Screening crystals of four elements for a target minimum optical phonon frequency

For 12 crystals of four elements I look for a minimum optical phonon frequency of 113.7 cm⁻¹, allowing 4.0 cm⁻¹. The minimum optical phonon frequency is calculated in UPET with PET-OMat-S+D3(BJ), one candidate after another.

From earlier calculations, the candidates have the bulk moduli shown here.

<table>
<tr><th>candidate</th><th>structure</th><th>bulk modulus (GPa)</th></tr>
<tr><td>Sc5AlGaN7</td><td>Cm</td><td>208.99</td></tr>
<tr><td>Sc2GaIn2N5</td><td>Cm</td><td>184.61</td></tr>
<tr><td>Y2Sc3In2N7</td><td>R3m</td><td>179.98</td></tr>
<tr><td>ZrSnSe2S2</td><td>P-3m1</td><td>36.72</td></tr>
<tr><td>Zn3HgSeS3</td><td>R3m</td><td>66.77</td></tr>
<tr><td>BiSb3Te4S2</td><td>R3m</td><td>35.56</td></tr>
<tr><td>Na2SbNO6</td><td>R32</td><td>24.99</td></tr>
<tr><td>In6Te3Se2S</td><td>Cm</td><td>26.47</td></tr>
<tr><td>Al2GaP2N</td><td>P3m1</td><td>100.78</td></tr>
<tr><td>W2Mo2Te3Se5</td><td>P3m1</td><td>54.48</td></tr>
<tr><td>Ga7InTe3Se5</td><td>P3m1</td><td>28.39</td></tr>
<tr><td>Ti2TaVO8</td><td>Cm</td><td>175.64</td></tr>
</table>

In earlier results for crystals of four elements, crystals with a higher bulk modulus mostly had a higher minimum optical phonon frequency. I rely on this when picking the next candidate.

1. Beginning with Al2GaP2N, I get 78.9 cm⁻¹.
2. Too low. I therefore pick Ti2TaVO8, whose bulk modulus is higher at 175.64 GPa, and obtain 95.7 cm⁻¹.
3. To bring the value up I take Sc5AlGaN7, whose bulk modulus of 208.99 GPa is higher. It yields 115.8 cm⁻¹.

This is the crystal I was looking for.